**Crystals of space group C2: search for a set minimum optical phonon frequency**

Among 10 crystals of space group C2, a crystal with a minimum optical phonon frequency of 183 cm⁻¹, within 5 cm⁻¹, was sought. Candidates were calculated one after another with PET-MAD-S 1.6 in UPET 0.3.1. The table below gave the known mean atomic mass of each candidate.

| candidate | mean atomic mass (u) |
|---|---|
| Sc2In2P3F3 | 46.95 |
| TiNbSi3Ge | 49.61 |
| Si5Ge2C3 | 32.17 |
| Nb2VCN2 | 46.13 |
| ZnGa4CdSe8 | 77.75 |
| Cu3AuSn4 | 107.81 |
| Si2Ge3PbN8 | 42.38 |
| Mg10TlPb | 54.55 |
| Mg10InTl | 46.85 |
| Si8Ge7C | 46.57 |

Among crystals of space group C2, a higher mean atomic mass had mostly gone with a lower minimum optical phonon frequency in earlier results, and the candidates were chosen accordingly. The first candidate, ZnGa4CdSe8, gave a minimum optical phonon frequency of 43 cm⁻¹. The result fell short of the target, and Si5Ge2C3, whose mean atomic mass was 32.17 u, was chosen for its lower mean atomic mass. It gave 182 cm⁻¹. This crystal was the one sought, and no further candidates were examined.